Runs with MVS in VASP are used to find the share of O replaced by S at which BeO (P4_2/mnm) reaches a median optical transition energy of 11.420 eV. A deviation of up to 0.400 eV is accepted. These calculations start from structures already relaxed with HSE06. The runs are limited to 0, 25, 87.5 and 100 %.

The first run, at 87.5 %, gives 8.531 eV.

The value is too low. With one point the direction is unclear. At 100 %, the second run gives 8.366 eV.

Wrong direction. The next run goes to the other side, at 25 %, and yields 11.307 eV.

This falls within the tolerance of the target value, 11.420 eV. The search ends after three runs.